Goal: find the share of P replaced by Sb at which the lattice parameter b of AlGa7As5P3 (Pm) reaches 3.9441 Å, within 0.0090 Å. Calculations with PBEsol in VASP. We can compute at 0, 33.3, 66.7 and 100 %, and at no setting in between.

The starting run, at 66.7 %, yields 4.0669 Å. Result too high, direction unknown. At 33.3 %: 4.0061 Å. Right direction, not far enough. Next run at 0 %: 3.9458 Å. This result is close enough to 3.9441 Å, and the search ends.

Below is each run from this entry, listed in the order it was made.

| share replaced (%) | b (Å) |
|---|---|
| 66.7 | 4.0669 |
| 33.3 | 4.0061 |
| 0 | 3.9458 |